# Finding the biaxial strain in the (001) plane that gives TiAl8Co4NiPt2 (Imm2) a target mean nearest-neighbour distance

At which biaxial strain in the (001) plane does the mean nearest-neighbour distance of TiAl8Co4NiPt2 (Imm2) come to 2.483 Å, within 0.001 Å? We answer this with PET-MAD-S 1.6 calculations in UPET. Runs are available at 0, +1, +2 and +3 % and at no other setting.

The first run, at 0 %, gives 2.472 Å. It is known that stretching a crystal usually moves its atoms apart. As the present result is too low, the search continues with +1 % and finds 2.480 Å. The last step goes the right way but not far enough, so we continue to +2 %. It gives 2.485 Å. Between +1 % and +2 %, two adjacent settings, the result passes through 2.483 Å. Neither setting comes within the tolerance, and the search ends here. +2 % lies closest with 2.485 Å. A straight line through both results meets the target at about +1.6 %.